Which of 11 crystals that contain aluminium comes to a bulk modulus of 91.44 GPa, within 5.00 GPa? Calculations with SevenNet-l3i5 in SevenNet 0.13.0, made one candidate at a time, answer this.

I list below the volume per atom of the candidates, as known from earlier calculations.

```
candidate    structure  volume per atom (Å³)
YAl3N4            Cmmm                 10.01
Al3Co2Cu3        P-6m2                 13.09
Al5Co           I4/mcm                 15.56
Al3CoNiRu        P-3m1                 12.38
Al2CuAuO4        P-6m2                 10.88
Ti2AlRu         P4/mmm                 15.24
Sc4AlGa3O12         R3                 10.84
Al2In4As5P          Cm                 27.04
YScAl2O6         P-3m1                 11.31
Al2GaInSe6          R3                 22.91
Al2Ga3As4P         R3m                 23.05
```

In earlier results for crystals that contain aluminium, those with a larger volume per atom mostly had a lower bulk modulus. I relied on this when choosing the next candidate.

I began with Ti2AlRu, which gave 156.39 GPa.

With the result too high, a larger volume per atom was called for, and Al2GaInSe6 (22.91 Å³) came next, giving 56.12 GPa.

To bring the value up, I chose Al5Co, whose volume per atom is smaller at 15.56 Å³. Its result was 94.70 GPa.

That places the crystal within the tolerance, and the search among the candidates ended there.